**Matching a target defect formation energy among niobium vacancies in crystals that contain nitrogen**

The aim is to find, among 13 niobium vacancies in crystals that contain nitrogen, one with a defect formation energy of 3.514 eV, give or take 0.100 eV. Candidates are calculated one by one with PBEsol in VASP. For every candidate, earlier calculations provide the outward shift of the neighbours, listed below.

```
candidate,crystal structure,defect,mean outward shift of neighbours (Å)
TaNbN2,P-3m1,"Nb vacancy, cell of 35 atoms",0.06
TaNb3N4,Pmm2,"Nb vacancy (site 2 of 3), cell of 31 atoms",0.07
Nb3MoCN2,I4mm,"Nb vacancy (5-fold site), cell of 34 atoms",0.00
HfNb3N4,Imm2,"Nb vacancy (site 1 of 2), cell of 31 atoms",0.06
ZrNbN2,P-6m2,"Nb vacancy, cell of 35 atoms",0.11
Ta2Nb3CN4,Cm,"Nb vacancy (next to 2 C and 4 N), cell of 29 atoms",0.14
TaNb2CN2,P-6m2,"Nb vacancy, +1.5% biaxial strain in the (0001) plane, cell of 23 atoms",0.13
Nb3CN2,P-6m2,"Nb vacancy (next to 3 C and 3 N), cell of 23 atoms",0.11
Ta2Nb3N5,P-6m2,"Nb vacancy (site 2 of 2), cell of 39 atoms",0.08
TiNbCN,R3m,"Nb vacancy, cell of 27 atoms",0.04
Hf2NbCN2,P3m1,"Nb vacancy, cell of 23 atoms",0.07
Hf4Nb2C3N3,Pm,"Nb vacancy (next to 4 C and 2 N), cell of 23 atoms",0.07
ZrNbCN,P3m1,"Nb vacancy, cell of 35 atoms",0.09
```

In earlier results for niobium vacancies in crystals that contain nitrogen, a higher defect formation energy mostly came with a larger outward shift of the neighbours, so the outward shift of the neighbours serves as a guide. Candidate one is the Nb vacancy in HfNb3N4, and it gives 1.559 eV. The result is below the target. Moving to a larger outward shift of the neighbours, we try the Nb vacancy in TaNb2CN2 (0.13 Å), which gives 4.332 eV. That is too high, so a crystal with a smaller outward shift of the neighbours is next: the Nb vacancy in Nb3CN2, whose outward shift of the neighbours is 0.11 Å. It gives 4.487 eV. Here the rule of thumb fails: the Nb vacancy in Nb3CN2 lands further from the target. Outward shift of the neighbours is clearly only part of the picture. The search continues. Since the result is too high, the next candidate has a smaller outward shift of the neighbours. We choose the Nb vacancy in Ta2Nb3N5 (0.08 Å) and obtain 4.000 eV. The result is above the target. Moving to a smaller outward shift of the neighbours, we try the Nb vacancy in Hf2NbCN2 (0.07 Å), which gives 3.460 eV. That matches 3.514 eV closely enough, so this crystal is the one.